The aim is to find the biaxial strain in the (001) plane at which ZrAl6W (C2/m) has a density of states near the Fermi level of 0.38 states/eV per atom within 0.01 states/eV per atom, using PBEsol calculations in VASP 6.6.1. Runs are available only at -1, 0, +1 and +2 %.

The search starts at 0 %, where the value is 0.28 states/eV per atom. Below target. A second point at +1 % is needed to see the direction and gives 0.33 states/eV per atom. From the last two runs, a straight line places the target at roughly +2.0 %, so the nearest available setting, +2 %, is run next and gives 0.38 states/eV per atom. The search is complete after three runs, since this value is within the tolerance.